At which strain along [1-100] under uniaxial stress does the maximum zone-centre phonon frequency without LO shift of SiGe (wurtzite) reach 395.3 cm⁻¹, within 0.5 cm⁻¹? We answer this with calculations using PW91 in VASP. Runs are available at -2, -1, 0, +1 and +2 % and at no other settings.

Starting at +2 %, the calculation returns 394.3 cm⁻¹. The value from the first run, made at the end of the range, is too low. The remaining settings all lie on one side, so +1 % comes next. It yields 395.6 cm⁻¹. This is within the tolerance of the target, so the search ends here after two runs. Interpolated between the runs, the setting for exactly 395.3 cm⁻¹ is about +1.23 %.